This section searches 10 crystals of four elements for one with a minimum optical phonon frequency of 83 cm⁻¹, within 3 cm⁻¹, calculating one candidate at a time with PET-OMat-S in UPET 0.3.1.

Earlier calculations give the following values of bulk modulus for the candidates.

| candidate | bulk modulus (GPa) |
|---|---|
| Zn2GaInNi4 (Pmmm) | 138.0 |
| VGaSiC (P3m1) | 105.4 |
| TaRe2WP4 (Amm2) | 215.1 |
| Nb2CoNi2Si4 (P3m1) | 154.9 |
| TiTaCo3Ru3 (P4mm) | 221.7 |
| VW2CN2 (Amm2) | 349.3 |
| Al4InP4N (R3m) | 82.5 |
| LuMnCoSi2 (I-4m2) | 129.8 |
| Zn5Cd2Te6S (R3m) | 40.1 |
| MnFeAgO4 (Imma) | 133.0 |

Since earlier results for crystals of four elements show a higher minimum optical phonon frequency mostly where the bulk modulus is higher, the candidates are chosen with this in mind.

The search begins with VW2CN2, which gives 125 cm⁻¹.

This is too high, so a crystal with a lower bulk modulus comes next: TiTaCo3Ru3, whose bulk modulus is 221.7 GPa. It gives 114 cm⁻¹.

Since the result is too high, the next candidate has a lower bulk modulus. MnFeAgO4, with 133.0 GPa, gives 85 cm⁻¹.

The target of 83 cm⁻¹ is met within the tolerance by this crystal, and no further candidates are needed.